We look for the biaxial strain in the (0001) plane at which Ta2CN (P3m1) has a volume per atom of 13.073 Å³, within 0.020 Å³. The runs use r2SCAN in VASP 6.6.1. The search is limited to -3, -2, -1 and 0 %. Runs at other settings are not possible.

At 0 %, the first run gives 13.526 Å³.

Because stretching a crystal usually gives it more volume, a result that is too high calls for a move toward -2 %. That run gives 13.224 Å³.

A straight line through the last two points gives about -3.0 %. The nearest available setting is -3 %. It yields 13.061 Å³.

This is within the tolerance, so the search ends.